Goal: a mean nearest-neighbour distance of 2.7551 Å ± 0.0010 Å for Sc2GeSb2Se7 (P-3m1), by varying the biaxial strain in the (0001) plane. Calculations: rev-vdW-DF2, VASP. Runs are possible only at -1.5, -0.75, 0, +0.75 and +1.5 %.

A first run at 0 % yields 2.7611 Å. Stretching a crystal usually moves its atoms apart. With the value too high, the search moves to -0.75 %, which gives 2.7545 Å. This matches 2.7551 Å within the tolerance. The search ends after two runs. Between the runs, an interpolation puts exactly 2.7551 Å at about -0.682 %.